We screen 12 crystals that contain nitrogen for a minimum direct gap of 0.96 eV, within 0.10 eV, calculating one candidate after another with TPSS in VASP. The underlying structures come from a prior relaxation with PBEsol. The candidates, with their known mean atomic mass:

| candidate | mean atomic mass (u) |
|---|---|
| HfSi5N8 (I-4) | 30.78 |
| B3PN2 (Cm) | 15.24 |
| Ga2InN3 (P3m1) | 49.38 |
| AlGa2In3N6 (P3m1) | 49.58 |
| MgGeN2 (R3m) | 31.24 |
| MgSiN2 (Pna2_1) | 20.10 |
| AlB3P2N2 (P3m1) | 18.67 |
| CsYCdN2 (P-4m2) | 72.45 |
| Y3AlIn2N6 (P31m) | 50.62 |
| Si5GeN8 (I-4) | 23.22 |
| Si3Ge3N8 (R3) | 29.59 |
| ScGaN2 (C2/m) | 35.67 |

Among crystals that contain nitrogen, a higher mean atomic mass has mostly gone with a smaller minimum direct gap in earlier results. The search uses this as a guide.

The first candidate is Si3Ge3N8, with a minimum direct gap of 3.11 eV.

This is too high, so a crystal with a higher mean atomic mass is next: Y3AlIn2N6, at 50.62 u. It gives 0.99 eV.

This crystal satisfies the target within tolerance and is the one sought.